Using PET-OMat-S+D3(BJ) in UPET 0.3.1, we search for the strain along [100] under uniaxial stress that brings the transverse strain of MgZn3O4 (Pmm2) to 0.28 %, accepting any result within 0.06 %. We can run the calculation at -1.6, -0.8, +0.8 and +1.6 %, but not at settings between these values.

The search begins at +1.6 %, with a result of -0.58 %. Our current value was too low. Physics helps here: a crystal that is stretched in one direction usually shrinks across it. That fixes the side of the next setting, -0.8 %, and the run there gave 0.28 %. This result is inside the tolerance, so the search is complete.